**Target minimum direct gap of GaAs (wurtzite) via control of thickness of a film with (10-10) faces**

Objective: find the thickness of a film with (10-10) faces at which the minimum direct gap of GaAs (wurtzite) reaches 0.98 eV within 0.05 eV. Each run is a PBEsol calculation in VASP. Runs are available only at the following settings: 3.5, 6.9, 10.4 and 13.9 Å.

The first run is made at 6.9 Å and gives 1.10 eV. Result too high. To establish the direction, the next run is at 3.5 Å: 1.86 eV. The opposite direction is required. At 13.9 Å, the value is 0.78 eV. The target is bracketed by 6.9 Å and 13.9 Å. Run at 10.4 Å, in between: 0.95 eV. The search is terminated: the tolerance is satisfied after four runs.